Here the strain along [0001] under uniaxial stress is varied until the transverse strain of CdHgS2 (P3m1) comes to -0.506 %, allowing 0.050 % either way. Each run is a Stillinger-Weber calculation in LAMMPS. Runs can be set up at -2, -1, +1 and +2 %, but not at any setting other than these.

At +1 % the result is -0.256 %.

The value so far is too high. Since a crystal that is stretched in one direction usually shrinks across it, the next setting to try is +2 %, which gives -0.504 %.

This result is close enough to -0.506 %, and the search ends after two runs.